Finding a crystal with a target mean nearest-neighbour distance among crystals of three elements

This section identifies a crystal among 14 crystals of three elements whose mean nearest-neighbour distance equals 2.528 Å within 0.030 Å. Each candidate is calculated in turn with SevenNet-0 in SevenNet 0.13.0. All candidates come with a known mean atomic mass, given in the following table.

```
candidate	mean atomic mass (u)
YMoSi (P4/nmm)	71.0
ZrSiC2 (P3m1)	35.8
LiAgO (half-Heusler)	43.6
TaBO4 (I4_1/amd)	42.6
HfSnO4 (I4_1/a)	60.2
FeMo3N4 (P2/m)	50.0
YPt6B2 (P6/mmm)	142.3
Fe2PdPt (I4/mmm)	103.3
Si3Ge4Sn3 (R3m)	73.1
Mn3Fe2Co3 (R-3m)	56.7
Zr4WC5 (R-3m)	60.9
Al3GaSb4 (P-43m)	79.7
SiGe2Sn (R3m)	73.0
TiCoO3 (R-3)	31.0
```

We select candidates using earlier results for crystals of three elements, in which a higher mean atomic mass mostly accompanies a larger mean nearest-neighbour distance.

The search begins with Fe2PdPt, which yields 2.676 Å. The value exceeds the target. We therefore choose Si3Ge4Sn3, whose mean atomic mass is lower at 73.1 u, and obtain 2.531 Å. With this result inside the tolerance, the search identifies this crystal and concludes after two runs.